The task is to pick from 14 crystals that contain aluminium the one whose volume per atom is 24.0 Å³, to within 0.6 Å³. Each candidate in turn is calculated with PBE, using GPAW.

As a guide, here is the known mean atomic mass of every candidate.

| candidate | structure | mean atomic mass (u) |
|---|---|---|
| LiAl2Ni | Heusler | 29.90 |
| NbAlNiCu | P4mm | 60.53 |
| Li3Al2 | R-3m | 14.96 |
| Al2Ga2SbAs3 | Cmm2 | 67.49 |
| Al3In2Sb5 | R3m | 91.94 |
| Ti3AlGe | Pm-3m | 48.64 |
| NbAlRu2 | Heusler | 80.51 |
| AlCu | Cmmm | 45.26 |
| Ti3AlO6 | R3 | 26.66 |
| InAlN2 | P3m1 | 42.45 |
| Al2BAsP2 | Imm2 | 33.61 |
| LaYAl2O6 | Fm-3m | 37.78 |
| AlSb | Pmmn | 74.37 |
| HfAl2PbO6 | R32 | 53.56 |

Among crystals that contain aluminium, those with a higher mean atomic mass mostly have a larger volume per atom, according to earlier results. The search follows this.

The first candidate is Ti3AlO6. Its volume per atom comes out as 10.2 Å³. The value is too low. Next comes AlSb, whose mean atomic mass is higher, at 74.37 u. It gives 23.7 Å³. This crystal fits. No further candidate is needed.